Among 11 crystals that contain calcium, one with a bulk modulus of 132.25 GPa, within 4.00 GPa, is to be found. Candidates are calculated one by one with PBEsol in VASP 6.6.1. For each candidate, the volume per atom is available from earlier calculations, as listed here.

```
candidate             volume per atom (Å³)
CaZnO2 (I4_1/amd)                    11.74
Na3CaBiSe4 (P-43m)                   31.39
Ca3SeS2 (P-3m1)                      23.37
SrCaCd4P4 (C2/m)                     22.47
Ca2ZrSnO6 (P4/mmm)                   13.40
Ca2BrCl3 (P-6m2)                     34.27
Ca2ZrTiO6 (P4mm)                     13.03
Ca2Si (antifluorite)                 29.79
Ca3ZnSe4 (Pm-3m)                     23.89
Ca2PBr (P-6m2)                       30.72
CaMg2PN (P4/mmm)                     16.36
```

We can be guided by a trend seen before in crystals that contain calcium: those with a larger volume per atom mostly have a lower bulk modulus. Our first choice is SrCaCd4P4, which gives 62.15 GPa. Since the value is too low, we look for a smaller volume per atom. CaZnO2, at 11.74 Å³, gives 132.77 GPa. We have found the crystal we were looking for, which ends the search.